BaZr2PbO6 (Pmm2): finding the biaxial strain in the (001) plane that gives the wanted band gap

We want the band gap of BaZr2PbO6 (Pmm2) to be 3.408 eV, give or take 0.010 eV. The setting we change is the biaxial strain in the (001) plane. Each run is an LDA calculation in GPAW. Before these calculations, the structures had been relaxed with PBEsol. The calculations can be done at -3, -2, -1 and 0 %. No other settings are available.

First run: at 0 %, we get 3.301 eV. Since the first setting was at the end of the list and gave a value that is too low, the remaining settings all lie on one side. We take −2 %. The result is 3.532 eV. The linear estimate from the last two runs is about −0.9 %. The nearest setting is −1 %. There we get 3.408 eV. That falls within the tolerance. We are done after three runs.